The aim is to find the share of Sc replaced by Ga for which ScAlN2 (R-3m) has a lattice parameter a of 3.0139 Å, to within 0.0050 Å. Calculations with PBE, carried out in VASP 6.6.1, serve this purpose. For this purpose, computations are limited to the values 0, 25, 50, 75 and 100 %.

A first calculation is carried out at 50 % and returns 3.0006 Å. The result lies below the target. Since one run alone does not show which way to go, a further calculation follows at 0 %. It yields 3.0574 Å. The results at 0 % and 50 % fall on either side of the target, so the search continues at 25 %, which lies between them. The value obtained is 3.0246 Å. The target of 3.0139 Å is bracketed by the results for 25 % and 50 %, which are neighbours among the available settings, and neither is within the tolerance. The setting 25 % comes nearest, with 3.0246 Å, and a straight-line interpolation suggests that the target corresponds to about 36 %.